A search among crystals that contain magnesium for a target band gap

The aim is to identify which of 11 crystals that contain magnesium has a band gap of 0.47 eV, to within 0.08 eV. The band gap is calculated with PBEsol in VASP, one candidate at a time. The following table lists the mean nearest-neighbour distance of the candidates, taken from earlier calculations.

```json
[
  {"candidate": "Mg6SbAs2P (Fmm2)", "mean nearest-neighbour distance (Å)": 2.634},
  {"candidate": "Mg2SiSnN4 (I-4)", "mean nearest-neighbour distance (Å)": 1.885},
  {"candidate": "MgCd (CsCl type)", "mean nearest-neighbour distance (Å)": 2.990},
  {"candidate": "MgPb2S3 (Immm)", "mean nearest-neighbour distance (Å)": 2.734},
  {"candidate": "Mg2AlCuSe4 (I-42m)", "mean nearest-neighbour distance (Å)": 2.448},
  {"candidate": "Mg4H5F3 (Imm2)", "mean nearest-neighbour distance (Å)": 1.949},
  {"candidate": "Mg2Zn2Te3S (Cm)", "mean nearest-neighbour distance (Å)": 2.529},
  {"candidate": "Mg2GeSnO4 (Cm)", "mean nearest-neighbour distance (Å)": 2.046},
  {"candidate": "Mg2SiSnN4 (Ama2)", "mean nearest-neighbour distance (Å)": 1.868},
  {"candidate": "Mg3Te2Se (P-3m1)", "mean nearest-neighbour distance (Å)": 2.859},
  {"candidate": "MgCd3Se4 (Cmmm)", "mean nearest-neighbour distance (Å)": 2.783}
]
```

For crystals that contain magnesium, previous results suggest that the mean nearest-neighbour distance and the band gap tend to move in opposite directions: those with a larger mean nearest-neighbour distance mostly have a smaller band gap. This serves as a guide in the present search.

The first candidate is Mg4H5F3, with a band gap of 4.18 eV.

Since the result exceeds the target, the next candidate is chosen with a larger mean nearest-neighbour distance. This is Mg3Te2Se, with a mean nearest-neighbour distance of 2.859 Å, and its calculation yields 0.46 eV.

With this result, the crystal sought has been found, the target of 0.47 eV having been met after two runs.